Picking a crystal from crystals of three elements by its transverse speed of sound

Which of 10 crystals of three elements had a transverse speed of sound of 2.0 km/s, within 0.1 km/s? To find out, we calculated the transverse speed of sound of one candidate at a time, using MACE-MPA-0 in MACE 0.3.16.

Earlier calculations had given us the mean nearest-neighbour distance for each candidate. The table below lists them.

```
candidate     structure  mean nearest-neighbour distance (Å)
SrCa2Te3           C2/c                               3.2140
CoNiPd2            P3m1                               2.5333
LiAgTe     half-Heusler                               2.8710
Ta3Nb3Zn4          Amm2                               2.5624
Mg3AsP             Cmme                               2.6131
Co3Ag2Ru           P3m1                               2.5403
BeSO4               I-4                               1.5068
Hf2VN3             P2/m                               2.1857
BaSrPt10         P6/mmm                               2.7883
GaInS3              R32                               2.4998
```

Our choice was guided by earlier results for crystals of three elements. In those, a larger mean nearest-neighbour distance had mostly come with a lower transverse speed of sound.

The search started with Co3Ag2Ru. The calculation gave 2.4 km/s. The last value was too high, so we looked for a larger mean nearest-neighbour distance. With 2.8710 Å, LiAgTe fit, and it gave 1.5 km/s. A straight line through the last two results put the target at a mean nearest-neighbour distance of about 2.6873 Å. Of the candidates left, Mg3AsP came nearest (2.6131 Å), and it gave 3.2 km/s. The last two results defined a straight line, which met the target at a mean nearest-neighbour distance of about 2.7951 Å. We chose BaSrPt10 (2.7883 Å) as the closest match and obtained 2.0 km/s. That was close enough, and we had found the crystal we were after.